**Sheets that contain titanium selected by energy above the bulk**

This section identifies which of 15 sheets that contain titanium has an energy above the bulk of 0.261 J/m², within 0.010 J/m². The energy above the bulk is calculated for one candidate at a time with MACE-MPA-0+D3(BJ) in MACE.

Values of mean nearest-neighbour distance for the candidates, obtained in earlier calculations, are collected in the table below.

```
candidate             form  mean nearest-neighbour distance (Å)
ZrHf2TiBr4N4      2 layers                                 2.28
Hf4TiSnS12        2 layers                                 2.50
TiZnAs2S8     single layer                                 2.22
HfTiS4            2 layers                                 2.45
TiNiCl6       single layer                                 2.37
TiS5              3 layers                                 2.25
Hf3TiSe7S         2 layers                                 2.57
ZrTiN2Cl2         2 layers                                 2.21
HfTiAs2Br2        2 layers                                 2.61
ZrTiP2Cl2         2 layers                                 2.50
TiBrN             2 layers                                 2.20
Hf2TiSe3S3    single layer                                 2.53
ZrTiI2N2      single layer                                 2.34
Hf2TiS6           2 layers                                 2.47
Ti2Sn3S10         2 layers                                 2.49
```

Earlier calculations on sheets that contain titanium indicate that mean nearest-neighbour distance and energy above the bulk mostly rise together: a larger mean nearest-neighbour distance usually accompanies a higher energy above the bulk. The candidates are chosen accordingly.

For the first candidate, TiS5, the calculation gives 0.371 J/m². The value lies above the target. The search therefore moves to TiBrN, with a smaller mean nearest-neighbour distance of 2.20 Å, and obtains 0.264 J/m². This crystal is therefore the one sought, and the search ends.